Selection of a crystal from crystals of space group Pm by its band gap

We screen 10 crystals of space group Pm for a band gap of 0.58 eV, allowing 0.07 eV, with sequential HSE06 calculations in the unnamed code. The geometries stem from an earlier relaxation at the rVV10 level.

For every candidate, the mean atomic mass is already known and appears in the table below.

| candidate | mean atomic mass (u) |
|---|---|
| CrMoO6 | 30.5 |
| CrMo3O12 | 33.2 |
| Pb4SO3 | 113.6 |
| WMo3O12 | 41.5 |
| Pb4S3O | 117.6 |
| GePb3Se4 | 126.3 |
| Cr3WO12 | 33.2 |
| Sn4TeSeS2 | 93.2 |
| Ge4TeSeS2 | 70.2 |
| Pb4TeSeS2 | 137.4 |

The choice of candidates follows a trend seen in earlier results for crystals of space group Pm. In these, a higher mean atomic mass usually comes with a smaller band gap. The first candidate is CrMo3O12, whose band gap comes out at 2.26 eV. To bring the value down, we move to Pb4S3O, which has a higher mean atomic mass (117.6 u). Its result is 0.62 eV. The value matches the target of 0.58 eV within the tolerance, so this crystal ends the search after two runs.